Which of 13 crystals that contain magnesium has an effective hole mass of 0.225 mₑ, within 0.050 mₑ, is settled here by calculating the candidates one after another with HSE06 in VASP 6.6.1.

Values of the minimum direct gap, known from earlier calculations, are collected below for all candidates.

```
candidate	structure	minimum direct gap (eV)
MgHgTe2	I-42d	1.567
Mg2ZnCdTe4	Cm	2.290
Mg2CdHgTe4	P3m1	1.331
Mg2ScCuS4	I-42m	3.460
MgGeS3	R-3	2.096
Mg2AlCuSe4	I-42m	2.746
Mg2InCuS4	I-42m	2.494
La2MgHfO6	R-3	6.453
Mg2AlCuS4	I-42m	3.522
MgGeN2	I-42d	4.054
MgNbVO6	Cm	4.168
SrMgO2	P4/mmm	3.487
Mg2AlAgSe4	I-42m	2.925
```

The choice of the next candidate draws on earlier results for crystals that contain magnesium: there, a larger minimum direct gap mostly accompanies a larger effective hole mass.

A first calculation for SrMgO2 yields 1.002 mₑ.

Next comes MgHgTe2, chosen for its smaller minimum direct gap of 1.567 eV because the last result was too high, and it yields 0.268 mₑ.

The tolerance is satisfied, which identifies this crystal as the one the search was looking for.